Finding the pressure that gives Ta2O5 (Pmm2) a chosen band gap

The target is a band gap of 2.089 eV for Ta2O5 (Pmm2), with a tolerance of 0.008 eV. We vary the pressure and calculate each setting with LDA in ABINIT. For this question the available settings are 0, 5, 10 and 20 GPa. Intermediate values cannot be run.

Our starting point is 0 GPa, which gives 2.023 eV. Since the first run, at the very edge of the range, fell short of the target, the search could only move one way. The run at 5 GPa followed and returned 2.068 eV. Still short of the target, though the direction is right. A run at 20 GPa gives 2.163 eV. A linear estimate from the last two runs puts the target near 8.3 GPa. We run at 10 GPa, the closest setting available, and get 2.106 eV. This search finds no suitable setting. The results for 5 GPa and 10 GPa lie on opposite sides of 2.089 eV, and neither is within the tolerance. The nearer is 10 GPa, at 2.106 eV. If the result changes linearly between them, the target corresponds to about 7.8 GPa.